Finding the biaxial strain in the (010) plane that gives NdGa (Cmcm) a chosen in-plane stress

In this search, the setting that changes is the biaxial strain in the (010) plane, and the goal is an in-plane stress of -0.798 GPa for NdGa (Cmcm), within 0.100 GPa. All runs use PBE in VASP. Only the following settings can be computed: -2, -1, +1 and +2 %.

The search opens at -2 %, with a result of -1.659 GPa. The value so far is too low. Since more stretching needs more tensile stress, the next setting to try is +1 %, on the side this points to. It gives 0.641 GPa. If the result changed in a straight line, the target would lie at about -0.9 %. The run at -1 %, the nearest available setting, gives -0.816 GPa. This is close enough to the target of -0.798 GPa, so the search stops after three runs.